## Thickness of a film with (010) faces and the ionisation energy of AlGa2InP4 (Cm)

We seek the thickness of a film with (010) faces at which AlGa2InP4 (Cm) has an ionisation energy of 5.755 eV, within 0.020 eV. The answer comes from r2SCAN calculations in VASP. We can compute results at 3.9, 5.9, 7.8 and 9.8 Å, and at no other setting.

The first run, at 9.8 Å, gives 5.669 eV. The search started from an extreme setting. That run gave a value that was too low. All remaining settings therefore lie on one side. The next choice was 5.9 Å, which gave 5.854 eV.

The target lies between the results at 5.9 Å and 9.8 Å. The next run is at 7.8 Å, between the two. It gives 5.766 eV. This meets the target of 5.755 eV within the tolerance. The search ends after three runs.

The table below lists all runs in the order they were made.

| thickness (Å) | ionisation energy (eV) |
|---|---|
| 9.8 | 5.669 |
| 5.9 | 5.854 |
| 7.8 | 5.766 |